The task here is to find the pressure that brings the mean nearest-neighbour distance of TiAl3 (I4/mmm) to 2.6541 Å, with a tolerance of 0.0020 Å. The answer comes from calculations with PBEsol using VASP. Calculations are available only at the following settings: 0, 1.5, 3 and 6 GPa.

The first run, at 0 GPa, gives 2.6980 Å.

The value so far is too high. Since pressure usually brings the atoms closer together, the next setting should lie on the side this indicates, so we try 3 GPa. It gives 2.6757 Å.

A straight line through the last two runs reaches the target at about 5.9 GPa. The nearest available setting is 6 GPa, which gives 2.6555 Å.

This is within the tolerance of the target, so the search ends here.